Search among crystals with the rock-salt structure for a target melting point

Among 8 crystals with the rock-salt structure, a crystal with a melting point of 1154.02 K, within 50.00 K, is sought. Each melting point comes from a PBEsol calculation in Quantum ESPRESSO 7.5, done one candidate after another. Melting was simulated with a machine-learned potential, and the result corrected to PBEsol. The table below lists the Debye temperature of each candidate, taken from earlier calculations.

```
candidate,elastic Debye temperature (K)
PbS,229.4
SrSe,267.2
SnTe,228.7
CaS,463.6
BaS,253.9
PbTe,185.8
BaSe,213.5
PbSe,207.0
```

In earlier results for crystals with the rock-salt structure, crystals with a higher Debye temperature mostly show a higher melting point, and the candidates are chosen accordingly.

For the first candidate, BaS, the result is 2218.76 K.

Since the result is too high, PbTe is chosen for its lower Debye temperature (185.8 K). It gives 1153.77 K.

That value lies within the tolerance, and the search among crystals ends here after two runs.